Calculations with PBE in VASP 6.6.1 were used to find the biaxial strain in the (001) plane giving MgZnO2 (C2/m) a band gap of 2.287 eV, within 0.020 eV. Relaxation of the structures had been done with PBEsol, ahead of the calculations listed here. Runs were possible only at the following settings: -1.5, 0, +1.5 and +3 %.

The run at 0 % came first and gave 2.234 eV.

The value was too low. With only one run, the direction was unknown, so a second run followed at +3 %, giving 1.941 eV.

The direction was wrong. The next run was placed on the other side, at -1.5 %, and gave 2.284 eV.

That met the target of 2.287 eV within the tolerance, so the search stopped.

A record of all runs, in the order in which they were performed, is given below.

<table>
<tr><th>strain (%)</th><th>band gap (eV)</th></tr>
<tr><td>0</td><td>2.234</td></tr>
<tr><td>3</td><td>1.941</td></tr>
<tr><td>-1.5</td><td>2.284</td></tr>
</table>